**Density of AlGa2N3 (P3m1) as a function of pressure**

Question: at which pressure does the density of AlGa2N3 (P3m1) reach 5.443 g/cm³, within 0.010 g/cm³? We answer this with PBEsol calculations in VASP. Only the settings 0, 3, 6, 9 and 12 GPa are available for runs.

Run 1 is at 0 GPa and gives 5.215 g/cm³.

So far the result is too low. From physics, pressure raises the density. The next setting is chosen on the side this points to. 3 GPa gives 5.293 g/cm³.

From a linear estimate, the target lies at about 8.8 GPa. We pick 9 GPa, the nearest available setting, and get 5.441 g/cm³.

That is within the tolerance of the target. The search ends here.

Here is the full list of runs. The order is the order in which they were made.

| pressure (GPa) | density (g/cm³) |
|---|---|
| 0 | 5.215 |
| 3 | 5.293 |
| 9 | 5.441 |